### Searching crystals that contain tantalum for a target maximum zone-centre phonon frequency without LO shift

The aim is to find, among 9 crystals that contain tantalum, a crystal whose maximum zone-centre phonon frequency without LO shift comes to 648.3 cm⁻¹ within 30.0 cm⁻¹. The maximum zone-centre phonon frequency without LO shift of one candidate at a time is calculated with PBE in the unnamed plane-wave code.

Earlier calculations supply the mean nearest-neighbour distance of the candidates, and the table below gathers these values.

| candidate | mean nearest-neighbour distance (Å) |
|---|---|
| TaNb2VO10 (Amm2) | 1.8162 |
| Ta2GaMo (Heusler) | 2.7948 |
| LiTaO3 (R3c) | 1.9515 |
| Sr4TaNbAl2O12 (I4/mmm) | 2.0999 |
| TaV2 (cubic Laves) | 2.6668 |
| TiTaN2 (P-3m1) | 2.1827 |
| TaPO4 (Cmcm) | 1.6409 |
| TaWSe8 (P422) | 2.6409 |
| TaVSiC (R3m) | 2.2259 |

Among crystals that contain tantalum, earlier results indicate that a larger mean nearest-neighbour distance mostly goes with a lower maximum zone-centre phonon frequency without LO shift, so the search was steered by the mean nearest-neighbour distance of each candidate. The first candidate is TaPO4, which gives 1031.4 cm⁻¹. To bring the value down, the search turns to Sr4TaNbAl2O12, which has a larger mean nearest-neighbour distance of 2.0999 Å. Its result is 924.5 cm⁻¹. The result is too high. A crystal with a larger mean nearest-neighbour distance is chosen next, namely TaWSe8, with 2.6409 Å, and the calculation gives 219.5 cm⁻¹. From a straight line through the previous two points, the target should correspond to a mean nearest-neighbour distance of about 2.3118 Å. The candidate nearest to this is TaVSiC, with 2.2259 Å, which gives 684.5 cm⁻¹. The search ended after four runs without a match. Taken together, the results so far and the rule that guided the search point to a crystal with a mean nearest-neighbour distance between 2.2259 Å and 2.6409 Å, but none of the untried candidates falls in that range. The closest result was that of TaVSiC, at 684.5 cm⁻¹.